This section looks for the pressure at which the density of Al2Ru (I4/mmm) is 6.86 g/cm³, within 0.03 g/cm³. All runs use PBEsol in ABINIT 10.8.3. Calculations can be carried out only at the following settings: 0, 5, 10, 15 and 20 GPa.

A first run at 5 GPa yields 6.41 g/cm³. It is known that pressure raises the density. With the current value too low, the search moves to 10 GPa, and the run returns 6.57 g/cm³. Using a straight line through the last two runs, the estimate is about 19.1 GPa. The nearest setting, 20 GPa, yields 6.85 g/cm³. Here the result falls within the tolerance, which concludes the search.